Screening crystals of space group Pm for a specified maximum zone-centre phonon frequency without LO shift

Exercise: which of 12 crystals of space group Pm has a maximum zone-centre phonon frequency without LO shift of 1016.24 cm⁻¹, within 20.00 cm⁻¹? The maximum zone-centre phonon frequency without LO shift is calculated with r2SCAN in the unnamed code, one candidate at a time.

Below, volume per atom for each candidate, taken from earlier calculations.

```
candidate    volume per atom (Å³)
Ga4SbAsP2                    22.9
Cd4SeS3                      26.2
Al3Ga2InAs6                  23.7
Ca4ClF7                      15.3
Al3Ga2InSb6                  30.2
Ga7BN8                       10.6
Si2GeSn                      24.2
TaNbO5                       13.8
Al5B3N8                       8.7
Al2GaInN4                    11.8
Al5Ga3N8                     10.8
Al5In3N8                     12.2
```

Use the trend found earlier for crystals of space group Pm: a larger volume per atom mostly means a lower maximum zone-centre phonon frequency without LO shift.

The first candidate is Si2GeSn, with a maximum zone-centre phonon frequency without LO shift of 458.60 cm⁻¹.

This is too low, so a crystal with a smaller volume per atom comes next: Al5B3N8, with a volume per atom of 8.7 Å³. It gives 1008.82 cm⁻¹.

This is the crystal sought, found after two runs.